The aim of this numerical experiment is to find, among 8 crystals of space group Pm-3m, one whose density of states at the Fermi level is 0.512 states/eV per atom within 0.010 states/eV per atom. The density of states at the Fermi level is calculated with PBE in GPAW 26.7.0, one candidate at a time. Earlier calculations provide the volume per atom for every candidate, and these values are collected in the table below.

| candidate | volume per atom (Å³) |
|---|---|
| Sc3TlN | 17.8 |
| Sc3InN | 17.8 |
| As | 20.4 |
| Ge | 19.9 |
| Zr3NbC4 | 12.5 |
| ZnCd3O4 | 12.8 |
| Sc3AlN | 17.2 |
| Sc3GaN | 16.9 |

In earlier results for crystals of space group Pm-3m, those with a larger volume per atom have mostly shown a higher density of states at the Fermi level too, and the selection of candidates relies on this.

The first candidate is Sc3InN, for which the density of states at the Fermi level comes out as 0.488 states/eV per atom.

The result is below the target, so we continue with Ge, a candidate with a larger volume per atom (19.9 Å³), and obtain 0.506 states/eV per atom.

Since the value falls inside the tolerance, the search ends here with this crystal as the one sought.